Which of these 11 crystals of space group I4_1/amd that contain oxygen has a density of 3.73 g/cm³, within 0.10 g/cm³? I answered this with PBEsol calculations in Quantum ESPRESSO 7.5, one candidate after another. Each candidate is listed with its mean atomic mass, known beforehand.

```
candidate  mean atomic mass (u)
ScPO4                     23.32
NbO2                      41.63
BaAg2O2                   77.01
TiSnO4                    38.43
BaCu2O2                   59.28
Cu2SiO4                   31.31
HfSiO4                    45.10
MgZnO2                    30.42
ZrO2                      41.07
LiTlO2                    60.83
ScNO4                     20.49
```

For crystals of space group I4_1/amd that contain oxygen, earlier results suggest that the density is mostly higher when the mean atomic mass is higher. I pick the next candidate with this in mind.

The first run, on BaAg2O2, gives 7.05 g/cm³. To bring the value down I go to a lower mean atomic mass: TiSnO4 at 38.43 u gives 5.27 g/cm³. Too high, so I move to a lower mean atomic mass and pick ScNO4 (20.49 u). The result is 3.60 g/cm³. Drawing a straight line through the two most recent results, the target corresponds to a mean atomic mass of roughly 21.89 u. Of the candidates left, ScPO4 (23.32 u) is nearest, and its result is 3.71 g/cm³. That matches the target of 3.73 g/cm³, so the search ends here after four runs.